Calculations with PET-OMat-S in UPET are used to determine the share of P replaced by N at which the volume per atom of Ga5As2P3 (R3m) equals 17.173 Å³, within a tolerance of 0.300 Å³. Runs are available at 0, 33.3, 66.7, 83.3 and 100 % and at no other settings.

A first calculation is made at 66.7 %. The result is 18.124 Å³.

The value is above the target, and one run alone does not indicate the direction of change. A second run at 83.3 % gives 17.010 Å³.

With this value the target of 17.173 Å³ is met within the tolerance, and the search is finished.